The question for this part of the work was at what pressure the lattice parameter c of ReMoS4 (P-6m2) comes to 11.66 Å, within 0.03 Å. We answered it with PBE+D3(BJ) calculations in VASP. Only the settings 0, 2, 4 and 8 GPa were available for runs, and no values between them have been computed.

Our starting point was 4 GPa, where the calculation gave 11.57 Å. The value obtained so far was too low, and since pressure usually shortens the lattice parameters, the search moved to 0 GPa, which gave 11.94 Å. The runs at 0 GPa and 4 GPa enclose the target, and a run at 2 GPa, between the two, gave 11.72 Å. With the neighbouring settings 2 GPa and 4 GPa bracketing the target of 11.66 Å but neither result within the tolerance, the search concluded without success. Of the two, 2 GPa came nearest, at 11.72 Å. Linear interpolation between them gives an estimate of about 2.8 GPa.